Using PET-MAD-S 1.6 in UPET 0.3.1, we search for the pressure at which the density of NaLiB2O4 (I-4) equals 3.105 g/cm³ within 0.006 g/cm³. The available runs cover 0, 1.5, 3, 4.5 and 6 GPa, and no other settings.

At 0 GPa, the first calculation gives 3.048 g/cm³. We move to 3 GPa, since the value so far is too low and pressure raises the density. This run gives 3.107 g/cm³.

That meets the target of 3.105 g/cm³ within the tolerance, and the search ends. By interpolation, the setting for exactly 3.105 g/cm³ is about 2.90 GPa.